For GaCuTe2 (I-42d), the strain along [100] under uniaxial stress is adjusted until the mean nearest-neighbour distance comes to 2.6170 Å, within 0.0008 Å. The mean nearest-neighbour distance is calculated with HSE06 in the unnamed code. Runs are available only at -1.5, 0, +1.5 and +3 %.

The search starts at 0 %. The result is 2.6070 Å. The last result was too low. The next setting was chosen on the side indicated by a known effect. That effect is that stretching a crystal usually moves its atoms apart. With +3 %, the value is 2.6176 Å. This value lies close enough to the target of 2.6170 Å. The search is complete.